## Which of the crystals that contain thallium reaches a given band gap

The question here is which of 8 crystals that contain thallium reaches a band gap of 0.610 eV, within 0.020 eV. Candidates are calculated one after the other with AM05, using VASP. The crystal structures had been relaxed with r2SCAN before these calculations were made.

Each candidate's mean atomic mass was available from the start and is listed below.

```
candidate          mean atomic mass (u)
TlAgS (Pnma)                     114.77
InTlS2 (I4/mcm)                   95.83
Tl3Fe (P4_2/mnm)                 167.25
TlAgSe (Pnma)                    130.41
Hf2TlC (P6_3/mmc)                143.34
TlAgTe (Pnma)                    146.62
TaTlS3 (Pnma)                     96.30
GaTlTeS (Fmmm)                   108.44
```

Within crystals that contain thallium, previous results show an opposite trend between the two properties: as the mean atomic mass increases, the band gap mostly decreases. The next candidate is chosen with this in mind.

First, GaTlTeS is calculated. Its band gap is 0.000 eV.

The last result is too low, so a crystal with a lower mean atomic mass is next: InTlS2, whose mean atomic mass is 95.83 u. It gives 0.846 eV.

By a linear estimate from the last two results, the target corresponds to a mean atomic mass near 99.35 u. The closest remaining candidate is TaTlS3 (96.30 u), which yields 0.505 eV.

This search did not find a matching crystal in three runs. Its results, read together with the search rule, place the wanted mean atomic mass between 95.83 u and 96.30 u. No untried candidate has a mean atomic mass within those bounds. The closest value obtained was 0.505 eV, for TaTlS3.